Search among crystals that contain antimony for a crystal with a given band gap

The question is which of 11 crystals that contain antimony has a band gap of 2.96 eV, within 0.10 eV. I calculate the band gap for one candidate at a time with r2SCAN in VASP 6.6.1. The crystal structures were relaxed beforehand with PBEsol.

The mean atomic mass is already known for each candidate:

```
candidate           mean atomic mass (u)
BaSrSb4O12 (P2/m)                   50.2
LuScNi2Sb2 (R3m)                    96.8
B4Sb3P (P-43m)                      54.9
Sr2NbSbO6 (Amm2)                    48.6
LiCr4SbO8 (I-4m2)                   33.2
K2BiSbF12 (Cmmm)                    39.8
CaReBiSb (I4/mmm)                  139.3
K2Hg2SbP (P-6m2)                   105.4
HgGeSb2 (R3m)                      129.2
Al2Ga2Sb3As (P3m1)                  79.2
Al3Sb (I4/mmm)                      50.7
```

Guide for the search: among crystals that contain antimony, earlier results show that a higher mean atomic mass mostly comes with a smaller band gap.

Run 1: K2BiSbF12, with a band gap of 3.73 eV. Since the result exceeds the target, I choose B4Sb3P, with a higher mean atomic mass of 54.9 u. It yields 0.94 eV. The linear estimate points to a mean atomic mass of about 44.0 u. I take Sr2NbSbO6, whose mean atomic mass of 48.6 u is nearest among the remaining ones, and get 2.98 eV. With this crystal the target is met, and I end the search after three runs.